**Screening crystals that contain rubidium for a target density**

The task is to identify which of 16 crystals that contain rubidium has a density of 2.792 g/cm³, within 0.100 g/cm³. The density is calculated with PBE in the unnamed code, one candidate at a time. The following table gives the known mean atomic mass for every candidate.

```
candidate    structure  mean atomic mass (u)
RbBr            P4/nmm                 82.69
Rb3RhW           Pm-3m                108.63
RbOs            P6/mmm                137.85
Rb2NbTlF6        Fm-3m                 58.22
RbP2            P4/mmm                 49.14
RbTaS2          P4/mmm                 82.63
Rb3NaO2         I4/mmm                 51.90
Rb2InAgCl6       Fm-3m                 60.63
RbSi2        CdI2 type                 47.21
RbAl2           P4/mmm                 46.48
RbTe4            P-6c2                119.17
RbVSe3            P4mm                 74.66
RbBr3             R-3m                 81.30
Rb3Al       Cu3Au type                 70.85
RbPd           WC type                 95.94
RbAgS2          P6/mmm                 64.36
```

Earlier results for crystals that contain rubidium show that those with a higher mean atomic mass mostly have a higher density. This guides the choice of candidates.

Starting with Rb3NaO2, one obtains a density of 3.040 g/cm³. The value is above the target. A lower mean atomic mass is therefore sought, and RbSi2 (47.21 u) is calculated next, giving 2.844 g/cm³. This crystal therefore meets the target of 2.792 g/cm³, and the search concludes after two runs.